We want to know at which share of Li replaced by Na the band gap of LiAlO2 (P4_12_12) comes to 3.73 eV, give or take 0.04 eV. The calculations were done with PBEsol in VASP. I should say that runs are possible at 0, 25, 50, 75 and 100 % and at nothing in between.

The first run was at 25 %, with a result of 4.28 eV. This is above the target, but a single run doesn't show which way to move. A second run at 50 % gave 4.04 eV. The linear estimate from the two latest runs is about 82 %. At 75 %, the nearest setting available, the result was 3.81 eV. That step went the right way but not far enough, so the next run was at 100 %, further on. It gave 3.62 eV. Neither 75 % nor 100 % gives a result within the tolerance, although they are neighbouring settings and 3.73 eV lies between their results. Of the two, 75 % comes closest, at 3.81 eV. Drawing a straight line between the two results puts the target at about 86 %.